### Search among crystals of space group P3m1 by effective electron mass

Sought is the one among 15 crystals of space group P3m1 whose effective electron mass equals 1.324 mₑ within 0.040 mₑ. Each candidate is calculated in turn with PBE using GPAW.

The table below lists the minimum direct gap of each candidate, taken from earlier calculations.

\begin{tabular}{lr}
\hline
candidate & minimum direct gap (eV) \\
\hline
TiSi3C4 & 1.38 \\
Pb2SbCl & 0.70 \\
MgZn2Se3 & 1.43 \\
Zn3Te2Se & 0.59 \\
Zn2GeO3 & 1.01 \\
NaLiAl2S4 & 0.32 \\
Ba2SeO & 2.23 \\
LaY2ScO6 & 3.71 \\
Mg3Cd3SeS5 & 1.63 \\
MgZn2SeS2 & 1.70 \\
Sr3SnSe & 0.64 \\
Zn2Cd3HgTe6 & 0.30 \\
Mg3TeS2 & 1.19 \\
YScInN3 & 2.06 \\
Al2InP3 & 1.75 \\
\hline
\end{tabular}

Earlier results for crystals of space group P3m1 show that those with a larger minimum direct gap mostly also have a larger effective electron mass. This guides the choice of candidates.

A first calculation, for Pb2SbCl, yields an effective electron mass of 0.348 mₑ. Since the result is too low, the next candidate has a larger minimum direct gap. LaY2ScO6, with 3.71 eV, gives 1.316 mₑ. The target of 1.324 mₑ is met within the tolerance by this crystal, and no further candidates are needed.